**The pressure that gives ZrSi2GeO8 (C2/m) a chosen lattice parameter c**

The question here is at which pressure the lattice parameter c of ZrSi2GeO8 (C2/m) reaches 4.408 Å, within 0.002 Å. It is answered with MS2 calculations in VASP. Calculations for this entry are available only at 0, 2, 4, 6 and 8 GPa.

At 0 GPa, the starting point, the calculation yields 4.433 Å.

So far the result is too high. It is known that pressure usually shortens the lattice parameters, so 4 GPa is the natural next step, and it gives 4.409 Å.

The value is close enough to the target of 4.408 Å, which ends the search after two runs.